## Finding a target formation energy within crystals that contain scandium

The search covers 12 crystals that contain scandium. Goal: a formation energy of -0.42 eV/atom, within 0.10 eV/atom. Each candidate is run separately with MACE-MPA-0 in MACE 0.3.16. Known from earlier calculations, the volume per atom values of the candidates are as follows.

| candidate | structure | volume per atom (Å³) |
|---|---|---|
| ScAl2GaO6 | Pm | 10.83 |
| ScCu3S3 | R-3 | 16.59 |
| ScGaAg2S4 | I-42m | 23.38 |
| Sc2C | I4_1/amd | 17.22 |
| ScAlGaInO6 | R3 | 10.75 |
| Sc2In2BN5 | R3m | 11.10 |
| Sc3AlInN5 | Imm2 | 11.21 |
| Sc4AlInN6 | C2/m | 11.16 |
| Sr2ScBiO6 | P4/mmm | 14.71 |
| YbScSi2 | Amm2 | 20.25 |
| ScAl2GaO6 | Pmma | 9.65 |
| Mg2Sc6N | Fm-3m | 21.48 |

For crystals that contain scandium, a larger volume per atom has mostly come with a higher formation energy in earlier results, and the choice uses this.

A first run on Sc4AlInN6 returns a formation energy of -1.41 eV/atom.

Too low. A crystal with a larger volume per atom comes next: ScCu3S3, at 16.59 Å³. It gives -0.79 eV/atom.

The last two points suggest, on a straight line, a volume per atom of about 19.83 Å³. With 20.25 Å³, YbScSi2 is the closest remaining choice, giving -0.63 eV/atom.

To bring the value up, the next candidate has a larger volume per atom: Mg2Sc6N (21.48 Å³). It returns -0.44 eV/atom.

This is the crystal that was looked for.